One candidate at a time, LDA runs in Quantum ESPRESSO look for a crystal among 12 crystals of space group P2_1 with a band gap of 4.0 eV, within 0.1 eV. The mean atomic mass of each candidate is already known:

| candidate | mean atomic mass (u) |
|---|---|
| ZrHfTeSO2 | 77 |
| SiGeN2O | 29 |
| ZrNbO4 | 41 |
| Hf2TeSO2 | 91 |
| AlGaInN3 | 42 |
| ZrTiO4 | 34 |
| Zn2SiGeN4 | 36 |
| Al2CoRu | 53 |
| GaFe2As | 64 |
| ZrHfO4 | 56 |
| Zr2TeSO2 | 62 |
| ScGaInN3 | 45 |

Among crystals of space group P2_1, those whose mean atomic mass is higher have mostly shown a smaller band gap in earlier results. The search uses this as a guide.

1. The search starts with Zr2TeSO2, which gives 1.4 eV.
2. The result is too low. Next comes SiGeN2O, whose mean atomic mass is lower (29 u). It gives 4.0 eV.

This is the crystal that was wanted, and the search ends.